# Selection of films with (10-10) faces by ionisation energy

Among 12 films with (10-10) faces, one is sought whose ionisation energy equals 4.7 eV, to within 0.1 eV. Candidates are calculated one after another with PBE, using GPAW 26.7.0. Earlier calculations provide the band gap of each candidate, as listed in the following table.

| candidate | crystal structure | film | band gap (eV) |
|---|---|---|---|
| MgZn3O4(10-10) | – | 11 Å, Mg at the surface | 1.23 |
| MgCdSe2(10-10) | P6_3mc | 3.7 Å | 2.20 |
| NaSrP(10-10) | P-62m | 6.7 Å | 0.36 |
| GaAlN2(10-10) | R-3m | 4.3 Å | 0.26 |
| CdS(10-10) | wurtzite | 14.6 Å | 1.35 |
| LiI(10-10) | wurtzite | 11.9 Å | 4.40 |
| SiGe(10-10) | R-3m | 5.7 Å, H-capped | 1.59 |
| InSb(10-10) | wurtzite | 4.1 Å | 1.16 |
| Na2BrCl(10-10) | R-3m | 10.8 Å | 2.93 |
| LiZnSb(10-10) | P6_3mc | 15.5 Å | 0.34 |
| Cd6TeSe2S3(10-10) | P31m | 6.5 Å | 1.76 |
| Mg5ZnO6(10-10) | P31m | 5.0 Å | 2.48 |

Prior results for films with (10-10) faces suggest that the ionisation energy is mostly higher where the band gap is larger, and the search makes use of this relation.

Starting with Na2BrCl(10-10), the calculated ionisation energy amounts to 5.4 eV. As the result is too high, MgCdSe2(10-10) is chosen next, its band gap of 2.20 eV being smaller. It produces 5.8 eV. The calculation for MgCdSe2(10-10) departs from the target rather than approaching it. This indicates that other factors besides the band gap play a part. The search goes on. Since the value exceeds the target, the search turns to a crystal with a smaller band gap, namely InSb(10-10) (1.16 eV). The result is 4.7 eV. This crystal is therefore the one sought, and the search concludes.